# Finding a target electron affinity among films with (110) faces

Sought is a crystal among 11 films with (110) faces whose electron affinity is 1.893 eV (within 0.100 eV). Candidates are calculated one after the other with HSEsol, using VASP. The calculations were done on structures that had previously been relaxed with PBE.

From earlier calculations, the following values of band gap are available for the candidates:

```
candidate       crystal structure                     film  band gap (eV)
MgO(110)                rock salt                    4.5 Å           2.59
CsI(110)                        –  11 Å, Cs at the surface           4.38
ScAlN2(110)                P4/mmm                    8.7 Å           2.49
InN(110)              zinc blende                    5.4 Å           1.31
SnO2(110)                       –   7 Å, Sn at the surface           2.90
Ge6P2N4O3(110)                  –    9 Å, P at the surface           1.21
BSb(110)              zinc blende                    3.7 Å           1.54
Zr2Sn3O10(110)                  –   7 Å, Zr at the surface           3.31
KI(110)                 CsCl type                   15.4 Å           3.93
InP(110)              zinc blende                    8.4 Å           1.90
InCuSe2(110)                I-42d                    8.3 Å           1.43
```

For films with (110) faces, earlier results indicate that the electron affinity is mostly smaller when the band gap is larger. This trend was applied when selecting candidates.

The first candidate is BSb(110), for which 3.897 eV is obtained. The result is above the target. Zr2Sn3O10(110), whose band gap is larger (3.31 eV), is calculated next, and 3.792 eV is obtained. Too high a value is found, so the search moves to a larger band gap. For CsI(110), with 4.38 eV, 1.536 eV is obtained. The linear estimate from the last two results is a band gap of about 4.21 eV. The remaining candidate nearest to that is KI(110), at 3.93 eV, and it gave 1.831 eV. This crystal matches the target of 1.893 eV within the tolerance and is taken as the result of the search.